## Search among crystals that contain carbon for a specified effective electron mass

Using CP2K 2026.2 with LDA, the effective electron mass is calculated for candidates from 12 crystals that contain carbon, one at a time, until one reaches 1.29 mₑ within 0.03 mₑ. Prior to these calculations, all structures had been relaxed using r2SCAN. Earlier calculations give the following values of band gap for the candidates.

| candidate | band gap (eV) |
|---|---|
| RbCdCO3F (P-6m2) | 1.4 |
| KZnCO3F (P-6m2) | 1.1 |
| RbZnCO3F (P-6m2) | 0.8 |
| Si8Ge7C (C2) | 0.4 |
| RbCaCO3F (P-6m2) | 4.1 |
| Al4CO4 (Cmc2_1) | 3.9 |
| Zn3SiGe2C3S3 (P31c) | 1.4 |
| KMnCO3F (P-6m2) | 1.9 |
| GeC (P3m1) | 2.2 |
| KCdCO3F (P-6m2) | 1.6 |
| ScH3C3O6 (R3m) | 3.5 |
| CaCO3 (Pnma) | 4.7 |

For crystals that contain carbon, previous results indicate that the effective electron mass is mostly larger where the band gap is larger, and the search makes use of this.

Starting with ScH3C3O6 gives an effective electron mass of 1.21 mₑ. The result lies below the target. The next choice, RbCaCO3F, has a larger band gap of 4.1 eV and gives 0.56 mₑ. With RbCaCO3F the value drifted away from the target instead of approaching it. This indicates that the band gap is not the whole story, and the search continues. Since the result is below the target, CaCO3 is chosen next for its larger band gap of 4.7 eV. Its result is 1.29 mₑ. With this the search is complete after three runs: this is the crystal required.